Calculations with r2SCAN in VASP are made one candidate at a time to find which of 10 films with (010) faces that contain phosphorus has an ionisation energy of 4.789 eV, within 0.030 eV. The mean nearest-neighbour distance of each candidate is known from earlier calculations and is listed below.

| candidate | crystal structure | film | mean nearest-neighbour distance (Å) |
|---|---|---|---|
| Al3As2P(010) | Imm2 | 6.0 Å | 2.3925 |
| OsP2(010) | Pnnm | 14.7 Å | 2.2558 |
| AlIn2SbP2(010) | Imm2 | 6.4 Å | 2.5326 |
| ZnSiAsP(010) | Cc | 11.6 Å | 2.2965 |
| Al2In2BP5(010) | Cm | 7.7 Å | 2.2205 |
| In3SbAsP(010) | Cm | 8.9 Å | 2.6023 |
| Al3Ga3Sb2As3P(010) | Cm | 6.1 Å | 2.4516 |
| CdP2(010) | Pna2_1 | 11.0 Å | 2.3121 |
| Al2GaAs2P(010) | Imm2 | 17.8 Å | 2.3918 |
| Sr3P4(010) | Fdd2 | 4.3 Å | 2.5783 |

Among films with (010) faces that contain phosphorus, those with a larger mean nearest-neighbour distance have mostly had a lower ionisation energy in earlier results, and the search uses this as a guide.

For OsP2(010), the first candidate, the ionisation energy comes out as 5.599 eV. The value lies above the target, so Al3As2P(010), whose mean nearest-neighbour distance is larger at 2.3925 Å, is calculated next. It gives 5.773 eV. For Al3As2P(010), the result departed from the target, in contrast to the expected trend. This shows that the mean nearest-neighbour distance alone does not decide the result. The search continues. With the result too high, the search turns to a larger mean nearest-neighbour distance. Sr3P4(010), with 2.5783 Å, gives 3.288 eV. A linear estimate based on the last two results points to a mean nearest-neighbour distance of about 2.4661 Å, and Al3Ga3Sb2As3P(010), the nearest remaining candidate at 2.4516 Å, yields 5.425 eV. From a straight line through the last two results, the target corresponds to a mean nearest-neighbour distance of about 2.4893 Å. The nearest candidate left is AlIn2SbP2(010), with 2.5326 Å. It gives 4.775 eV. The result agrees with the target of 4.789 eV within the tolerance. The search ends with this crystal.